Among 10 crystals of space group I-42m, a crystal with a minimum direct gap of 2.27 eV, within 0.10 eV, is sought. Calculations with mBJ in VASP are carried out for one candidate after another. The structures used here were obtained beforehand by relaxation with r2SCAN.

Below, the mean atomic mass, already known for every candidate, is listed.

| candidate | mean atomic mass (u) |
|---|---|
| HfAl2PbO6 | 53.6 |
| TiAl2PbO6 | 40.5 |
| Mg2GaAgSe4 | 67.8 |
| Zr2HfTiO8 | 44.7 |
| ZrHf2SnO8 | 57.9 |
| AlAgHg2Se4 | 106.5 |
| HfZnCu2S4 | 62.4 |
| In4As3P | 89.4 |
| GaIn3Se4 | 91.3 |
| NaZn2AlTe4 | 86.4 |

The choice was guided by earlier results for crystals of space group I-42m, in which the minimum direct gap is mostly smaller where the mean atomic mass is higher. The calculation for the first candidate, Mg2GaAgSe4, yields 2.61 eV. With the result too high, NaZn2AlTe4 is taken next, as its mean atomic mass of 86.4 u is higher. It gives 2.28 eV. The target of 2.27 eV is matched within the tolerance by this crystal, and the search was closed after two runs.